Using VASP 6.6.1 with PBE, we search for the pressure that brings the mean nearest-neighbour distance of TaNb2V2N5 (R3m) to 2.123 Å within 0.001 Å. Calculations are available only at 0, 2, 4, 6 and 8 GPa.

A first calculation at 0 GPa yields 2.140 Å. The result so far is too high. Given that pressure usually brings the atoms closer together, 4 GPa is run next and yields 2.131 Å. The last two results, joined by a straight line, meet the target near 7.6 GPa. At 8 GPa, the closest available setting, the value is 2.123 Å. This meets the target of 2.123 Å within tolerance, ending the search after three runs.